Among 12 films with (001) faces that contain bismuth, we look for a surface energy of 0.60 J/m² within 0.02 J/m², calculating one candidate after another with PBEsol in VASP. Earlier calculations give the mean nearest-neighbour distance of each candidate:

```
candidate	crystal structure	film	mean nearest-neighbour distance (Å)
CaBi2(001)	Cmcm	6.8 Å	3.2419
Ni3Bi4(001)	C2/m	16.3 Å	2.6093
GaIn3Bi4(001)	I-42m	4.9 Å	2.9765
HoBi(001)	rock salt	6.3 Å	3.1582
LaBi(001)	rock salt	13.1 Å	3.2355
AuPdSn6Bi2(001)	P2	17.6 Å	2.8089
ZnBi(001)	Pbca	8.3 Å	2.6177
LuBi(001)	rock salt	18.4 Å	3.0394
Ba2BiSb2(001)	Immm	10.0 Å	3.2942
ScBi(001)	rock salt	18.0 Å	2.9401
BiVO4(001)	I4_1/a	5.8 Å	1.8134
GaInBi2(001)	P-4m2	9.6 Å	2.9757
```

Candidates are chosen using a trend seen in earlier results for films with (001) faces that contain bismuth. Those with a larger mean nearest-neighbour distance mostly show a higher surface energy. First, CaBi2(001): the result is 0.71 J/m². Too high. The next choice is GaInBi2(001), whose mean nearest-neighbour distance of 2.9757 Å is smaller, and its result is 0.30 J/m². A linear estimate from the last two results gives a mean nearest-neighbour distance of about 3.1705 Å. The closest remaining candidate is HoBi(001), at 3.1582 Å, which yields 0.60 J/m². The result is close enough to 0.60 J/m², and this crystal completes the search.